Which of 11 crystals of space group Imm2 has an effective electron mass of 0.81 mₑ, within 0.03 mₑ? The effective electron mass is calculated for one candidate at a time with r2SCAN+D3(BJ) in the unnamed plane-wave code.

Earlier calculations give the minimum direct gap of each candidate:

| candidate | minimum direct gap (eV) |
|---|---|
| Al5AsP3N | 1.6 |
| AgNO2 | 1.9 |
| LuGaO3 | 4.0 |
| AlGaInAs3 | 1.1 |
| LuYAl2O6 | 5.1 |
| Cd3SeS2 | 1.3 |
| In5AsP4 | 0.9 |
| Ga5AsP3N | 0.9 |
| Zn4CdTe4Se | 1.6 |
| YSc2Ga2N5 | 1.4 |
| LuYIn2O6 | 2.9 |

Among crystals of space group Imm2, a larger minimum direct gap has mostly gone with a larger effective electron mass in earlier results, and the search uses this. For In5AsP4, the first candidate, the calculated effective electron mass is 0.06 mₑ. The last result is below the target, so LuGaO3 follows, whose minimum direct gap of 4.0 eV is larger. It yields 0.34 mₑ. This is too low, so the next candidate has a larger minimum direct gap: LuYAl2O6, at 5.1 eV. It gives 0.79 mₑ. With this result, the crystal fits the target of 0.81 mₑ, and no further candidates are needed. The search took three runs.